The question here was which of the 13 crystals of space group F-43m reaches a band gap of 7.891 eV to within 0.400 eV. I used G0W0@PBEsol in VASP and calculated the candidates one after the other. All structures were taken from an earlier relaxation with PBEsol. The candidates and their known mean atomic mass are given in the following table.

```
candidate   mean atomic mass (u)
BaMgCdTeO6                  49.8
CaSO4                       22.7
CsKSnCl6                    55.9
ZnSO4                       26.9
NaBH4                        6.3
HgSO4                       49.4
NaTlGeF6                    46.0
Li2AlPd                     36.8
Li2GaRh                     46.6
KNaGeF6                     27.6
Li2AlPt                     59.0
RbKTiCl6                    42.8
CsKPtF6                     53.5
```

For crystals of space group F-43m, earlier results suggest that the band gap is mostly smaller when the mean atomic mass is higher. I used this rule to pick candidates.

1. The search started with NaBH4, whose band gap turned out to be 9.152 eV.
2. Because the result was too high, I looked for a higher mean atomic mass and chose CaSO4 at 22.7 u. I got 8.126 eV.

This crystal is the one I was looking for, so the search ended there.